### Finding the biaxial strain in the (100) plane at which Nb3Al7Ru2 (Fmmm) reaches a set volume per atom

At which biaxial strain in the (100) plane does the volume per atom of Nb3Al7Ru2 (Fmmm) reach 15.23 Å³, within 0.01 Å³? r2SCAN calculations in VASP 6.6.1 answer this. Calculations are available only at -1.5, -1, -0.5 and 0 %.

Run one, at −1.5 %: 15.14 Å³. The current value is too low, and stretching a crystal usually gives it more volume. This points to −0.5 % as the next setting. It gives 15.33 Å³. Drawing a straight line through the last two points puts the target near −1.03 %. At −1 %, the nearest available setting, the value is 15.23 Å³. This matches the target within the tolerance. The search ends here, after three runs.